We seek, among 11 crystals that contain chlorine, a crystal whose effective hole mass is 1.187 mₑ to within 0.070 mₑ. Each candidate is calculated in turn using PBEsol in VASP 6.6.1. From earlier calculations, the candidates have the following band gap:

```
candidate            structure  band gap (eV)
Ga4Cl7                    R-3m          2.820
Ca2CrCl2O2              I4/mmm          0.368
Sr2H2BrCl                 P4mm          3.673
Cs3As2Cl9                P-3m1          2.406
RbCl                 CsCl type          4.934
PbCl2                 fluorite          3.246
Ag2SnCl6                 Fm-3m          1.401
Rb2BrClO6                   Cm          3.898
CsCdCl3       cubic perovskite          1.666
Cs2Sn2Br3Cl3             P-4m2          0.352
Cs2Ga2Br3Cl3              Fmm2          0.832
```

In earlier results for crystals that contain chlorine, crystals with a larger band gap mostly have a larger effective hole mass. This rule, which applies to crystals that contain chlorine, directs the search.

1. The first candidate is Rb2BrClO6. Its effective hole mass comes out as 2.323 mₑ.
2. The value exceeds the target, so the choice moves to a smaller band gap. CsCdCl3 (1.666 eV) gives 0.567 mₑ.
3. A straight line through the last two results puts the target at a band gap of about 2.454 eV. Of the remaining candidates, Cs3As2Cl9 comes nearest (2.406 eV). It gives 1.180 mₑ.

The search therefore ends with this crystal.